## The share of Se replaced by S at which SnSe2 (I-42d) reaches a given maximum zone-centre vibration frequency

Using r2SCAN in the unnamed plane-wave code, we look for the share of Se replaced by S that gives SnSe2 (I-42d) a maximum zone-centre vibration frequency of 298 cm⁻¹, within 20 cm⁻¹. For this question the available settings are 0, 25, 50, 75 and 100 %, and the answer must be drawn from among them.

The search starts at 50 %, where the calculation gives 337 cm⁻¹. Too high, then. To learn which way the value moves, a second run is made at 0 %, yielding 243 cm⁻¹. Drawing a straight line through the last two results, we expect the target at about 29 %. The closest setting we can use is 25 %. It gives 333 cm⁻¹. Here the search finds no suitable setting. The target of 298 cm⁻¹ falls between the results for 0 % and 25 %, yet both miss it by more than the tolerance. The best available choice is 25 %, with 333 cm⁻¹. Linear interpolation between the two results suggests the target would be met at about 15 %.

The table below lists every run described above, in the order in which it was made.

```
share replaced (%)	max. vibration at Γ (cm⁻¹)
50	337
0	243
25	333
```